**Screening crystals of four elements by shear modulus**

Using PET-OMAD-S in UPET, I calculated the shear modulus for one candidate at a time, to find which of 13 crystals of four elements reaches 16.1 GPa within 2.0 GPa. From earlier calculations, the mean nearest-neighbour distance of every candidate is already known. The values are as follows.

| candidate | structure | mean nearest-neighbour distance (Å) |
|---|---|---|
| Zn2Cd3Se2S3 | Cm | 2.427 |
| Al3GaPN3 | P3m1 | 1.963 |
| Na3Lu2YS6 | C2/m | 2.731 |
| AlGa3InAs5 | Cm | 2.469 |
| Al4GaIn2As7 | Imm2 | 2.480 |
| Mg6Te3Se2S | Pm | 2.586 |
| GaIn3Cd2O8 | R-3m | 2.101 |
| GaInB2N4 | R3m | 1.693 |
| Zn2Hg3Te3Se2 | R3m | 2.622 |
| BaSrHgSb2 | P3m1 | 3.157 |
| Al2GaAs2N | Imm2 | 2.104 |
| SiGeSnN4 | I2_12_12_1 | 1.804 |
| Hg4TeSe2S | Cm | 2.619 |

The search was guided by a trend seen in earlier results for crystals of four elements, namely that a larger mean nearest-neighbour distance mostly comes with a lower shear modulus.

The search began with AlGa3InAs5, which gave 32.9 GPa. Since this exceeds the target, I turned to a crystal with a larger mean nearest-neighbour distance, namely Na3Lu2YS6 (2.731 Å), and obtained 24.7 GPa. A straight line through the last two results puts the target at a mean nearest-neighbour distance of about 3.006 Å. Of the candidates left, BaSrHgSb2 comes nearest, at 3.157 Å, and it gave 15.2 GPa. This is the crystal sought. The search took three runs in total.